The task is to find which of 8 crystals that contain zinc has a mean nearest-neighbour distance of 2.73 Å, to within 0.01 Å. Calculations with PBE in VASP give the mean nearest-neighbour distance of one candidate at a time. The known mean atomic mass of the candidates is collected in the following table.

| candidate | structure | mean atomic mass (u) |
|---|---|---|
| MgZn4CdO6 | P3m1 | 41.19 |
| Zn3Au | Fm-3m | 98.28 |
| Zn2FeSi | Heusler | 53.67 |
| Nb2ZnSe6 | P4_2/mnm | 80.56 |
| Y2Zn4CoPb4 | Pmm2 | 120.64 |
| Mg3ZnHg2Se6 | P3m1 | 84.44 |
| ZnCd3Se3S | Pm | 83.95 |
| MgZnBr4 | Cmmm | 68.22 |

Earlier results indicate that, within crystals that contain zinc, the mean nearest-neighbour distance is mostly larger where the mean atomic mass is higher. This trend guides the selection.

A calculation for MgZnBr4, the first candidate, yields 2.60 Å. That is too low, so the next candidate has a higher mean atomic mass: Nb2ZnSe6, at 80.56 u. It gives 2.56 Å. Contrary to the rule of thumb, Nb2ZnSe6 takes the result further from the target. The mean atomic mass evidently does not decide everything, and we continue. Since the value is too low, the search moves to Zn3Au, whose mean atomic mass is higher at 98.28 u. Its result is 2.73 Å. This matches the target of 2.73 Å, and the search stops after three runs.